Target: a Young's modulus of 110.55 GPa, within 3.00 GPa, for one of 9 crystals that contain gallium. Calculations are done one at a time with PET-OMAD-S in UPET. Listed here: formation energy for every candidate, taken from earlier calculations.

| candidate | structure | formation energy (eV/atom) |
|---|---|---|
| YGa2Pd | Cmmm | -0.771 |
| Ga4SbAs2P | P-42m | -0.256 |
| AlGaBiAs | I2_12_12_1 | -0.110 |
| Al2Ga3In5Sb10 | Pm | -0.086 |
| Sc2V2AlGaAs2 | P2_1 | -0.501 |
| Al5GaIn2As6N2 | Cm | -0.358 |
| Sc5Ga2N7 | C2/m | -1.520 |
| Al3Ga3Sb2As4 | Pm | -0.256 |
| Al2Ga2SbP3 | P3m1 | -0.322 |

For crystals that contain gallium, earlier results link a higher formation energy with a lower Young's modulus in most cases. Candidates are picked with this in mind.

First candidate: Ga4SbAs2P, with a Young's modulus of 93.37 GPa. To bring the value up, Al5GaIn2As6N2 is chosen (formation energy -0.358 eV/atom, lower). Result: 100.27 GPa. Drawing a straight line through the two latest points gives a formation energy of roughly -0.510 eV/atom. Sc2V2AlGaAs2, with -0.501 eV/atom, is nearest and yields 134.26 GPa. After three runs, still no crystal found. Target: 110.55 GPa. Going by the results and the search rule, the formation energy of the wanted crystal should lie between -0.501 eV/atom and -0.358 eV/atom. None of the remaining candidates lies there. The nearest result was that of Al5GaIn2As6N2, 100.27 GPa.